The runs below search 13 crystals of space group R3m that contain oxygen for one with an effective electron mass of 1.07 mₑ, within 0.04 mₑ. Candidates are taken in turn, and each is calculated with r2SCAN in the unnamed plane-wave code. For each candidate, the band gap is already available from earlier calculations and is collected in the table that follows.

| candidate | band gap (eV) |
|---|---|
| TiSnPb2O6 | 2.93 |
| Cu3AgSO | 1.37 |
| ZnInTlO4 | 0.37 |
| ZnAlTlO4 | 1.35 |
| CaZn3O4 | 1.47 |
| ZnGaTlO4 | 0.87 |
| MgZn3SiSnO8 | 2.30 |
| Zn3GaInO6 | 1.56 |
| ZrHf2TiO8 | 2.33 |
| KClO3 | 5.53 |
| Ba3TaNbO8 | 5.26 |
| ScZnTlO4 | 1.33 |
| BaCaTi2O6 | 2.77 |

Among crystals of space group R3m that contain oxygen, earlier results indicate that a larger band gap mostly goes with a larger effective electron mass, so the search was steered by the band gap of each candidate.

1. For TiSnPb2O6, the first crystal tried, the result is 1.02 mₑ.
2. The value falls short, so Ba3TaNbO8 is calculated next, as its band gap of 5.26 eV is larger. This gives 0.45 mₑ.
3. Contrary to the rule of thumb, Ba3TaNbO8 took the value further from the target. The band gap evidently does not decide the outcome by itself, and the search goes on. Being below the target, this calls for a larger band gap. The next candidate is therefore KClO3, whose band gap of 5.53 eV leads to 1.10 mₑ.

This crystal is the one that was looked for, and the search stopped here.